The task is to find a crystal with a density of 8.0 g/cm³ among 10 crystals that contain antimony. A result within 0.1 g/cm³ counts. We run r2SCAN in the unnamed plane-wave code, one candidate at a time. The mean atomic mass needs no new calculation. Here are the known values for all candidates.

```
candidate       structure  mean atomic mass (u)
Sn5SbAs6               Cm                  97.1
AlGaSbN            P222_1                  58.1
Na4Mg4SbP3             Cm                  33.7
Al2Ga2SbN3           Amm2                  44.6
TaSbO5                 Pm                  54.7
AlSb4As3P2          I-4m2                  80.1
AlGa6In5Sb9As3         Cm                  97.5
BiSb                 P2/m                 165.4
In4Bi3Sb            P-43m                 151.0
Ta2NbSbO10           Pmm2                  52.6
```

For crystals that contain antimony, past results show a trend. When the mean atomic mass is higher, the density is mostly higher as well. We let this guide the search. First up: Al2Ga2SbN3. We get a density of 4.7 g/cm³. To bring the value up, the next candidate has a higher mean atomic mass: In4Bi3Sb (151.0 u). The result is 6.7 g/cm³. With the result below the target, the search moved to BiSb, whose mean atomic mass is higher at 165.4 u, and obtained 8.0 g/cm³. We have found the crystal we were looking for. The search is over.